Using MACE and MACE-MPA-0, the volume per atom of 15 crystals that contain gallium is calculated one candidate at a time until a value of 27.701 Å³ within 0.500 Å³ is found. Values of mean atomic mass, already known, are tabulated for the candidates below.

| candidate | structure | mean atomic mass (u) |
|---|---|---|
| Ga5In3N8 | Pm | 50 |
| AlGa3InBP6 | P1 | 46 |
| ScGaInSb3 | I4mm | 99 |
| ZnGaFe6 | P2/m | 59 |
| Ga5Sb4N | Imm2 | 85 |
| ScGaInN3 | Cm | 45 |
| YSc2GaN4 | C2/m | 38 |
| GaInCuO4 | Imma | 45 |
| GaIn3N4 | Cm | 59 |
| GaInCdS4 | P222 | 61 |
| VGaS4 | Cmmm | 41 |
| Ba2NbGaO6 | P4/mmm | 53 |
| AlGaInP3 | Imm2 | 51 |
| La2GaInO6 | R-3 | 56 |
| Sc2GaBN4 | Aem2 | 28 |

A trend is known from earlier results for crystals that contain gallium: a higher mean atomic mass mostly goes with a larger volume per atom. It is applied here to guide the choice.

The search starts with La2GaInO6, which gives 13.244 Å³. A higher mean atomic mass is sought because the last value is too low. The candidate ScGaInSb3 (99 u) is taken and gives 27.503 Å³. The crystal sought is thereby found, and no further candidates are examined.